This search looked for the pressure that brought the lattice parameter c of Fe5Ni3Pt2 (P2/m) to 7.62 Å, within 0.01 Å, using PBEsol calculations in VASP 6.6.1. The settings open to the runs were limited to 0, 4, 8 and 12 GPa.

At 0 GPa, the first result was 7.64 Å. The last value was too high. The next setting, 8 GPa, was taken from the side indicated by the fact that pressure usually shortens the lattice parameters, and the run gave 7.55 Å. With the target between the values at 0 GPa and 8 GPa, the next setting was 4 GPa, which gave 7.59 Å. Since 0 GPa and 4 GPa are neighbouring settings and their results enclosed 7.62 Å, no further runs were possible. Neither was within the tolerance. The closest value, 7.64 Å, came from 0 GPa, and a straight line between the two results reached the target at about 1.6 GPa.

All runs described above are listed below in the order in which they were carried out.

```
pressure (GPa)  c (Å)
0                7.64
8                7.55
4                7.59
```